The task: find, among 8 crystals of space group I-42m, a crystal whose mean nearest-neighbour distance comes within 0.020 Å of 2.308 Å. SIESTA computes one candidate after the other with PBEsol+D3. For each candidate, the table lists the mean atomic mass, which is known beforehand.

| candidate | mean atomic mass (u) |
|---|---|
| Al4Sb3As | 69 |
| Li2CdSnS4 | 47 |
| B4Sb3As | 60 |
| Ga4Sb3As | 90 |
| Mg2AlCuSe4 | 57 |
| KLaSn2O6 | 51 |
| K6ZnCdH10 | 23 |
| Ga3AlAs4 | 67 |

Earlier results for crystals of space group I-42m show that those with a higher mean atomic mass mostly have a larger mean nearest-neighbour distance as well. This trend guides the choice of candidates. We begin with Al4Sb3As, which gives 2.555 Å. That is too high, so we pick a crystal with a lower mean atomic mass: Li2CdSnS4, with 47 u. It gives 2.389 Å. Too high. We turn to K6ZnCdH10, whose mean atomic mass is lower at 23 u, and obtain 2.138 Å. The search rule and the data collected over three runs agree on where to look: a mean atomic mass between 23 u and 47 u. The list of untried candidates, however, holds nothing in that interval, and the search ends there. Of all the crystals tested, Li2CdSnS4 comes closest, with 2.389 Å.